Which of 12 films with (11-20) faces has an ionisation energy of 5.1 eV, to within 0.1 eV? Calculations with r2SCAN in the unnamed code, one candidate at a time, answer this. The crystal structures were relaxed beforehand with PBEsol.

The band gap of each candidate is already known from earlier calculations and is listed below.

\begin{tabular}{lrrr}
\hline
candidate & crystal structure & film & band gap (eV) \\
\hline
GaInAs2(11-20) & R3m & 4.2 Å & 1.895 \\
AlGa4P2N3(11-20) & R3m & 5.1 Å & 1.195 \\
ZnGeO3(11-20) & R-3 & 10.0 Å & 2.445 \\
Si9C(11-20) & R3m & 3.7 Å & 0.769 \\
GaAlAs2(11-20) & R3m & 14.0 Å & 1.086 \\
ScZnAlO4(11-20) & R3m & 6.4 Å & 3.746 \\
ScZnInO4(11-20) & R3m & 8.5 Å & 2.394 \\
Ga2AsN(11-20) & R3m & 5.4 Å & 0.629 \\
AlAgS2(11-20) & P3m1 & 8.7 Å & 1.884 \\
Al2InAsP2(11-20) & P3m1 & 4.0 Å & 2.314 \\
MgGaInO4(11-20) & R3m & 5.0 Å & 2.126 \\
NaCoO2(11-20) & R-3m & 7.2 Å & 0.383 \\
\hline
\end{tabular}

The choice is guided by earlier results for films with (11-20) faces, in which candidates with a larger band gap mostly have a higher ionisation energy.

A first calculation, for MgGaInO4(11-20), yields an ionisation energy of 6.0 eV.

Too high, then, so we look for a smaller band gap and pick AlGa4P2N3(11-20) (1.195 eV). The result is 5.4 eV.

The linear estimate from the last two results is a band gap of about 0.729 eV. The closest remaining candidate is Si9C(11-20), at 0.769 eV, which gives 5.3 eV.

The result is too high. Choosing a smaller band gap, we take Ga2AsN(11-20), whose band gap is 0.629 eV, and get 5.1 eV.

With 5.1 eV, Ga2AsN(11-20) meets the target of 5.1 eV, after four runs in total.